Calculations with MACE-MPA-0 in MACE are used, one candidate at a time, to find which of 10 crystals that contain oxygen reaches a density of 6.3 g/cm³, allowing 0.1 g/cm³. Already known for all of them, the mean atomic mass is shown in the following table.

```
candidate,structure,mean atomic mass (u)
La2TiBiO6,P4/mmm,63.07
La2Zr2O7,Fd-3m,52.02
GdTiO3,cubic perovskite,50.62
Lu2O3,R-3c,79.59
CaHf2PbO6,Amm2,70.03
Ca2NbSnO6,I4/m,38.78
TaRuO4,P2_1/c,57.67
InFeO3,R32,43.73
WMoO6,Imma,46.97
KLaZrHfO6,F-43m,54.37
```

Among crystals that contain oxygen, a higher mean atomic mass has generally gone together with a higher density in earlier results, which helps to decide which candidate to try.

The search opens with TaRuO4, for which the result is 9.1 g/cm³. As the result is too high, the search moves to a lower mean atomic mass and takes Ca2NbSnO6 (38.78 u), which comes out at 4.9 g/cm³. The last two results, taken on a straight line, point to a mean atomic mass of about 45.08 u, so InFeO3 is chosen, whose mean atomic mass of 43.73 u is closest among those left. It gives 6.1 g/cm³. A straight line through the last two results puts the target at a mean atomic mass of about 44.55 u. Of the candidates left, WMoO6 comes nearest, at 46.97 u, and gives 5.4 g/cm³. With WMoO6 the value went the wrong way, despite what the mean atomic mass suggested, so more than the mean atomic mass is at work here. Further candidates follow. As the result is too low, the search moves to a higher mean atomic mass and takes KLaZrHfO6 (54.37 u), which comes out at 6.3 g/cm³. This result lies within the tolerance, and the crystal is the one sought.